# Biaxial strain in the (0001) plane needed to reach a target mean nearest-neighbour distance in MoTe2 (P6_3/mmc)

At which biaxial strain in the (0001) plane does the mean nearest-neighbour distance of MoTe2 (P6_3/mmc) reach 2.728 Å, within 0.001 Å? This is answered here by calculations with BEEF-vdW in VASP 6.6.1. The data set covers the settings -3, -2, -1 and 0 % and no others.

Run one is made at −2 %. It gives 2.734 Å. The value so far is too high. Since stretching a crystal usually moves its atoms apart, the next setting to try is −3 %, which gives 2.728 Å. This is close enough to 2.728 Å to stop, after two runs in total.